Which of 9 crystals of three elements has a maximum instantaneous d-shell moment of 1.893 μB, within 0.010 μB? This was determined by calculating the maximum instantaneous d-shell moment of one candidate at a time in w2dynamics with PBEsol+DMFT. Prior to these calculations, the geometries were relaxed using another method, HSE06. The calculations assume a paramagnet at 600 K. From earlier calculations, maximum lasting d-shell moment is available for every candidate and is given in the table below.

```json
[
  {"candidate": "La2NiS4", "structure": "I4/mmm", "max. lasting moment of a d shell (μB)": 0.536},
  {"candidate": "CaNiO2", "structure": "Cmcm", "max. lasting moment of a d shell (μB)": 1.788},
  {"candidate": "LaNbS4", "structure": "C2/c", "max. lasting moment of a d shell (μB)": 0.000},
  {"candidate": "La2NiO4", "structure": "I4/mmm", "max. lasting moment of a d shell (μB)": 1.824},
  {"candidate": "SrNiO2", "structure": "Cmcm", "max. lasting moment of a d shell (μB)": 1.795},
  {"candidate": "BaNiO2", "structure": "Cmcm", "max. lasting moment of a d shell (μB)": 1.793},
  {"candidate": "NiMoO4", "structure": "Cmcm", "max. lasting moment of a d shell (μB)": 1.853},
  {"candidate": "NbCoGe", "structure": "half-Heusler", "max. lasting moment of a d shell (μB)": 0.045},
  {"candidate": "Sr3NiO4", "structure": "Pm-3m", "max. lasting moment of a d shell (μB)": 1.944}
]
```

For crystals of three elements, earlier results show that a larger maximum lasting d-shell moment mostly goes with a larger maximum instantaneous d-shell moment. This was used to guide the choice.

A first calculation for BaNiO2 yields 1.875 μB.

To bring the result up, NiMoO4 was tried, having a larger maximum lasting d-shell moment of 1.853 μB. It gives 1.898 μB.

This crystal meets the tolerance and is the one that was looked for.